I search 12 crystals that contain chlorine for a transverse speed of sound of 0.4 km/s, allowing 0.1 km/s. One candidate at a time, I compute the transverse speed of sound with PBE in Quantum ESPRESSO.

The mean atomic mass of each candidate is already known and listed below.

\begin{tabular}{lrr}
\hline
candidate & structure & mean atomic mass (u) \\
\hline
Li4H3Cl & Pm-3m & 8.3 \\
TlCl & zinc blende & 119.9 \\
CsPbCl3 & cubic perovskite & 89.3 \\
Cd4P6ICl & C2 & 66.5 \\
Na4BrCl3 & I4/mmm & 34.8 \\
Na4H3Cl & Pm-3m & 16.3 \\
Li4Br3Cl & Pm-3m & 37.9 \\
CsPbBrCl2 & P4/mmm & 98.2 \\
Li4BrCl3 & Pm-3m & 26.8 \\
CsRbClF & P4mm & 68.2 \\
CuCl & zinc blende & 49.5 \\
CsHgCl3 & cubic perovskite & 88.0 \\
\hline
\end{tabular}

I choose using a trend from earlier results for crystals that contain chlorine: where the mean atomic mass is higher, the transverse speed of sound is mostly lower.

I start with CsRbClF, whose transverse speed of sound comes out as 1.3 km/s. To bring the value down I need a higher mean atomic mass, so I calculate CsPbBrCl2 (98.2 u) and find 1.5 km/s. With CsPbBrCl2 I went further from the target, contrary to the rule of thumb. The mean atomic mass alone does not decide the matter, and I go on. To bring the value down I need a higher mean atomic mass, so I calculate TlCl (119.9 u) and find 0.4 km/s. This crystal is the answer, and I need no further candidates.